Our goal is a film height of 2.582 Å for TaPtS4 (single layer), within 0.010 Å, and the setting we can change is the biaxial strain in its plane. We find it by running PET-MAD-S 1.6 calculations in UPET. The settings available to us are limited to 0, +1.5, +3 and +4.5 %, so the search has to stay within these values.

To start, we run the calculation at 0 %. It gives 2.776 Å. With +3 %, the next run gives 2.647 Å. We chose this setting because the first run, made at one end of the range, gave a value that was too high, which leaves only the settings on one side. A straight line through the last two runs reaches the target at about +4.5 %. The nearest setting available is +4.5 %, and it gives 2.584 Å. So the answer is +4.5 %, where the value is 2.584 Å. We reached the target of 2.582 Å in three runs.